The aim is to find the pressure at which the Poisson's ratio of Mg2FeH6 (Fm-3m) reaches 0.226 within 0.003. Each run uses PBEsol in VASP. Only the settings 0, 5, 10 and 20 GPa are available for calculation.

Starting at 5 GPa, the result is 0.214.

The value lies too low. To find which way to go, the next run is at 20 GPa, and it gives 0.250.

A straight line through the last two runs reaches the target at about 10.0 GPa. The nearest available setting is 10 GPa, which gives 0.228.

This is within the tolerance. The search is complete.